This search looks for the biaxial strain in the (0001) plane that gives WSi2 (P6_222) a maximum zone-centre phonon frequency without LO shift of 462.76 cm⁻¹, within 3.00 cm⁻¹. Each run is a calculation with PBE in CP2K 2026.2. Runs were possible at a fixed set of values, namely -3.6, -2.4, -1.2 and 0 %.

We start at 0 %. The result is 409.40 cm⁻¹. Starting at one end of the range gave a value below the target. The search can now only go in one direction. It continues with -2.4 %. The result there is 443.87 cm⁻¹. By a linear estimate, the target lies near -3.7 %. The next run uses the closest setting, -3.6 %. It returns 463.18 cm⁻¹. That is within the tolerance, so the search ends here.